Which of these 15 films with (010) faces that contain selenium has an ionisation energy of 4.437 eV, within 0.070 eV? I calculated the ionisation energy with r2SCAN in VASP 6.6.1, one candidate at a time. For each candidate, the mean nearest-neighbour distance from earlier calculations is as follows.

```
candidate         crystal structure    film  mean nearest-neighbour distance (Å)
Na2SeO4(010)                   Fddd  10.4 Å                                 1.84
ZnCdSe2(010)                 Pmc2_1  14.4 Å                                 2.50
Cd4TeSeS2(010)                   Cm   8.6 Å                                 2.55
Zn5Te4Se(010)                    Cm   6.4 Å                                 2.53
Zn5TeSeS3(010)                 Imm2   5.9 Å                                 2.34
HfTiSe4(010)                 P2_1/m   7.7 Å                                 2.46
Cd3Se2S(010)                 Cmc2_1   7.4 Å                                 2.53
Cd2Pb3Se5(010)                 C2/m  12.0 Å                                 2.81
Pb4Te2SeS(010)                 C2/m   6.6 Å                                 2.91
MgZn2Se3(010)                  Imm2  12.2 Å                                 2.44
ZrHfSe4(010)                 P2_1/m   5.9 Å                                 2.59
Zn3SeS2(010)                   Imm2  17.3 Å                                 2.32
Ge6TeSe5(010)                    Cm   5.9 Å                                 2.44
BiSeI(010)                     Pnma   4.2 Å                                 2.74
Mg3SnPb2Se6(010)               C2/m  12.4 Å                                 2.68
```

For films with (010) faces that contain selenium, earlier results point to a pattern: a larger mean nearest-neighbour distance usually comes with a lower ionisation energy. That is what I went by here.

For Cd3Se2S(010), the first one I calculated, the ionisation energy is 6.037 eV. Above the target, so I went to a larger mean nearest-neighbour distance. Pb4Te2SeS(010) (2.91 Å) gives 4.479 eV. This crystal fits the target within the tolerance, and I stopped the search after two runs.